To find the biaxial strain in the (001) plane at which the band gap of Si2GeO6 (C2) comes to 5.280 eV (within 0.008 eV), I did a series of LAK calculations with VASP 6.6.1. Before these calculations, I relaxed the structures with PBEsol. The setup allows runs at 0, +0.75, +1.5 and +2.25 %, but not at any other setting.

First I tried 0 % and got 5.338 eV. After the first result came back too high at an end of the range, the search could only go one way. +0.75 % was next in line and returned 5.298 eV.

That went the right way but not far enough, so I went further, to +2.25 %. It gave 5.220 eV. The results at +0.75 % and +2.25 % bracket the target, so +1.5 % came next. That gave 5.260 eV. Neither of the adjacent settings +0.75 % and +1.5 % gets within the tolerance, although 5.280 eV lies between what they give. The best of them is +0.75 %, with 5.298 eV. By linear interpolation the target would be reached at about +1.11 %, which is not one of the available settings.